Searching crystals of four elements for a target effective hole mass

This record follows a search through 11 crystals of four elements for an effective hole mass of 1.54 mₑ, within 0.05 mₑ. Each candidate is calculated in turn with PBE, using VASP 6.6.1.

Earlier calculations give the minimum direct gap for every candidate, as shown in the following table.

```
candidate	minimum direct gap (eV)
Ca2TiSnO6 (Amm2)	3.26
LaYSc2O6 (P-3m1)	3.23
ScAl2In3N6 (Cm)	1.19
Si5GeSnC5 (R3)	2.19
LuMgAlC2 (P-4m2)	1.11
RbLi6BiO6 (R-3m)	1.50
NbCu3Se2S2 (Cmm2)	1.90
Ca2MgZn2O5 (R3m)	1.47
KLi4Ag3S4 (P-43m)	1.00
ScAlIn2N4 (Pm)	1.16
Sc3Al4InN8 (R-3m)	1.41
```

The choice is guided by what earlier results show for crystals of four elements: where the minimum direct gap is larger, the effective hole mass is mostly larger as well. The first candidate is Ca2MgZn2O5, whose effective hole mass comes out at 0.98 mₑ. Too low. Moving to a larger minimum direct gap, the search takes NbCu3Se2S2, at 1.90 eV, which returns 0.69 mₑ. Contrary to the rule of thumb, NbCu3Se2S2 takes us further from the target. The minimum direct gap clearly does not decide everything, and we carry on. Since the value falls short of the target, Ca2TiSnO6 was taken next because of its larger minimum direct gap of 3.26 eV. The result is 1.53 mₑ. The search therefore ends with this crystal.